For InP (zinc blende), we want to find the share of P replaced by N at which the mean nearest-neighbour distance comes to 2.388 Å, within 0.020 Å. We answer this with calculations using PBE in VASP. Only the following settings are open to us for calculations: 0, 25, 50, 75 and 100 %. Any answer must come from one of these.

As a starting point we choose 50 %, and the calculation gives 2.326 Å. We are too low so far. A single run does not show which way to go, so a second run at 75 % is needed. It gives 2.263 Å. A linear estimate from the last two runs puts the target at about 25 %. The nearest setting we can use is 25 %, which gives 2.380 Å. This is close enough to the target of 2.388 Å, so the search ends after three runs.